Calculations with PBEsol in Quantum ESPRESSO 7.5 are used to find the share of Hf replaced by Sc at which HfN (rock salt) has a linear thermal expansion coefficient at 300 K of 7.88 ×10⁻⁶/K. A deviation of up to 0.10 ×10⁻⁶/K is accepted. A run can be set up at 0, 25, 50, 75 and 100 %, but not at any other setting.

The search starts at 75 %. The result is 6.69 ×10⁻⁶/K. The value lies below the target. Since the direction is not yet known, a second run follows at 25 %. It gives 5.94 ×10⁻⁶/K. That step moved away from the target. So the next run goes the other way, to 100 %. It gives 7.84 ×10⁻⁶/K. That lies within the tolerance around the target of 7.88 ×10⁻⁶/K. The search stops here.